At which biaxial strain in the (001) plane does the band gap of Si3Ge4Sn (Pmm2) reach 0.229 eV, within 0.020 eV? To answer this, calculations with r2SCAN in GPAW are run at several settings. For this question we are restricted to runs at -4.5, -3, -1.5 and 0 %.

At 0 %, the initial run gives a value of 0.470 eV. With the first setting at the end of the range giving a value that is too high, there is only one direction left in which to look. The search therefore continues with −1.5 %, which yields 0.429 eV. That step was in the right direction but too small, and a run further along at −3 % yields 0.228 eV. This meets the target of 0.229 eV within the tolerance, and so the search is finished.

All of the calculations mentioned above appear in the table below, listed in the order in which they were run.

| strain (%) | band gap (eV) |
|---|---|
| 0 | 0.470 |
| −1.5 | 0.429 |
| −3 | 0.228 |